At which share of N replaced by P does the volume per atom of TaNb3N4 (Pmm2) reach 15.8 Å³, within 0.3 Å³? This section answers the question with r2SCAN calculations in the unnamed plane-wave code. Calculations are available only at 0, 25, 50, 75 and 100 %.

The first run, at 50 %, gives 13.5 Å³. This is too low, and a single run does not show which direction raises it, so a second run is made at 25 %. It gives 12.1 Å³. A straight line through the previous two results crosses the target at about 91 %. Taking the nearest available setting, 100 %, yields 16.0 Å³. With this result inside the tolerance, the search is complete.